**Locating the target formation energy in a screen of crystals of space group Fm-3m**

We look for a crystal among 10 crystals of space group Fm-3m with a formation energy of -2.226 eV/atom, to within 0.050 eV/atom. Each run covers one candidate, with PBEsol in VASP. The table lists the volume per atom of each candidate as obtained in earlier calculations.

| candidate | volume per atom (Å³) |
|---|---|
| Rb2LiSbI6 | 40.4 |
| Tl2AgBiCl6 | 29.2 |
| Cs2LiBiCl6 | 28.8 |
| TiTaSn2O6 | 12.5 |
| BaSrTi2O6 | 12.3 |
| K2AgWF6 | 17.4 |
| Cs2WBr6 | 32.7 |
| Cs2InAgBr6 | 32.5 |
| Ba2RuBiO6 | 15.1 |
| Mg2Sc6N | 20.6 |

The choice is guided by earlier results for crystals of space group Fm-3m: there, a larger volume per atom mostly means a higher formation energy.

The first calculation, for Tl2AgBiCl6, gives -0.864 eV/atom.

Since the value is too high, we pick BaSrTi2O6, whose volume per atom is smaller at 12.3 Å³. The result is -3.243 eV/atom.

A straight line through the last two results meets the target at a volume per atom of about 19.5 Å³, so we calculate Mg2Sc6N, the nearest remaining at 20.6 Å³, and get -0.471 eV/atom.

The last two results, joined by a straight line, point to a volume per atom near 15.3 Å³. Among those left, Ba2RuBiO6 at 15.1 Å³ is closest, and it gives -1.930 eV/atom.

A linear estimate from the last two results places the target near a volume per atom of 14.0 Å³. The closest remaining candidate is TiTaSn2O6, at 12.5 Å³, which gives -2.213 eV/atom.

This is the crystal that was looked for, and the search ends.